Among 12 crystals that contain niobium, a crystal with a bulk modulus of 181.11 GPa, to within 7.00 GPa, was sought. Candidates were calculated one after another with SevenNet-l3i5, using SevenNet 0.13.0.

The table below gives the volume per atom of every candidate, as known from previous calculations.

```
candidate        structure  volume per atom (Å³)
K6TaNbO16               C2                16.081
NbZn2          cubic Laves                15.144
NbCrCN              P4/mmm                10.184
Ti3NbN4              Pm-3m                10.008
NbRuPb2O6           P4/mmm                13.404
NbWMo2                P2/m                16.503
NbIr3           Cu3Au type                15.192
Nb3VO8                Pmmm                12.045
HfTiNbVSi8              Cm                14.757
Ti2NbVGe8             C222                15.923
Ti7NbN8               C2/m                 9.790
Sc2TaNbFe2Ru2         Pma2                15.525
```

Among crystals that contain niobium, a larger volume per atom had been found mostly to go with a lower bulk modulus in earlier results. The search made use of this trend. The search began with NbCrCN, which gave a bulk modulus of 260.98 GPa. The value lay above the target, so the search moved to a larger volume per atom. For Nb3VO8, with 12.045 Å³, the calculation gave 177.00 GPa. This crystal matched the target of 181.11 GPa, and the search ended after two runs.